Locating a required volume per atom among crystals of space group P2/m

Calculations with LDA in VASP are used to find which of 9 crystals of space group P2/m has a volume per atom of 10.63 Å³ to within 0.10 Å³, treating one candidate at a time. Values of mean atomic mass, already available for each candidate, are as follows.

| candidate | mean atomic mass (u) |
|---|---|
| HfTi3O8 | 37.5 |
| Fe3CoPd8 | 89.8 |
| Fe3CoPt8 | 148.9 |
| FeNiS4 | 40.5 |
| FeCo2Ni3 | 58.3 |
| ZrGe3O8 | 36.4 |
| HfSnSe4 | 102.2 |
| TiFe5Co6 | 56.7 |
| Fe3CoNi8 | 58.0 |

For crystals of space group P2/m, the volume per atom is mostly larger where the mean atomic mass is higher, according to earlier results. This relation informs the selection.

1. The first candidate is ZrGe3O8, with a calculated volume per atom of 10.02 Å³.
2. To bring the result up, a candidate with a higher mean atomic mass is needed. The next calculation is for FeNiS4, with a mean atomic mass of 40.5 u, and gives 13.45 Å³.
3. This is above the target, so a crystal with a lower mean atomic mass is taken next. The choice is HfTi3O8, whose mean atomic mass is 37.5 u, and it gives 10.59 Å³.

With this result inside the tolerance, the search identifies this crystal as the one sought.